This section determines the shear strain between [0001] and [1-100] required for GaAuSb2Te5 (P-3m1) to reach a mean nearest-neighbour distance of 3.0037 Å within 0.0010 Å. All runs were performed in the unnamed plane-wave code at the rVV10 level. Of all conceivable settings, runs are possible only at 0, +1.5, +3 and +4.5 %.

The search was started at 0 %, where a value of 3.0138 Å was obtained. The first run was made at the extreme end of the available settings, and its result was too high. Only settings on one side therefore remain, and +3 % was taken next. It gave 2.9954 Å.

A linear estimate from the last two results places the target near +1.6 %. The closest available setting is +1.5 %, which gave 3.0043 Å. The required value of 3.0037 Å is reproduced within the tolerance. No further settings were tried.